NbC (rock salt): lattice parameter a controlled by share of C replaced by N

The lattice parameter a of NbC (rock salt) is to be brought to 4.4518 Å, within 0.0030 Å, by varying the share of C replaced by N. Each run is a MACE-MPA-0 calculation in MACE. Only the settings 0, 25, 50, 75 and 100 % are available for runs.

At 75 % the first run gives 4.4590 Å. The result exceeds the target. A second run, at 25 %, shows the direction and gives 4.4814 Å. Drawing a straight line through the last two results puts the target near 91 %. The run at 100 %, the nearest setting, gives 4.4505 Å. The result is close enough to 4.4518 Å, and the search is complete after three runs.

All runs described above, in the order they were made:

| share replaced (%) | a (Å) |
|---|---|
| 75 | 4.4590 |
| 25 | 4.4814 |
| 100 | 4.4505 |